Using PBEsol in Quantum ESPRESSO, runs at several settings of biaxial strain in the (0001) plane are made until the elastic constant C11 of GaAlP2 (P3m1) lies within 1.0 GPa of 148.7 GPa. At settings other than -2, -1, 0, +1 and +2 %, no runs are possible.

To begin, 0 % is tried, giving 155.8 GPa.

That is too high, and one run alone does not show which way to go, so a second run is made at -1 %. It gives 163.2 GPa.

Next comes +1 %, the available setting nearest to +1.0 %, where a straight line through the last two runs reaches the target. It gives 148.2 GPa.

Since this lies within the tolerance of the target value, no further runs are needed.